Search for the strain along [110] under uniaxial stress that gives CuBSe2 (I-42d) a target uniaxial stress

Sought: the strain along [110] under uniaxial stress at which the uniaxial stress of CuBSe2 (I-42d) reaches 1.8 GPa, within 0.4 GPa. This is answered by calculations with MS-PBEl in VASP. Runs are restricted to the settings -3, -1.5, +1.5 and +3 %.

First, −3 % is tried, giving −4.7 GPa.

So far the result is too low. It is known that more stretching needs more tensile stress. The next setting was therefore +1.5 %, which gave 2.0 GPa. With this, the target of 1.8 GPa is matched within the tolerance. The search ends here.